Minimum direct gap of Li2CO3 (C2/c) as a function of biaxial strain in the (001) plane

The biaxial strain in the (001) plane at which Li2CO3 (C2/c) attains a minimum direct gap of 4.99 eV, within 0.01 eV, is sought through calculations with rev-vdW-DF2 in CP2K. The computed data cover only the settings 0, +0.8, +1.6 and +2.4 %.

The first run, at 0 %, gives 5.11 eV. A value above the target at the outermost setting leaves settings on one side only. The next, +0.8 %, yields 5.07 eV. By a straight line through the two latest runs, the target lies at about +2.40 %, so +2.4 % is next, giving 5.00 eV. As this lies within the tolerance, no further runs are needed. The search took three runs.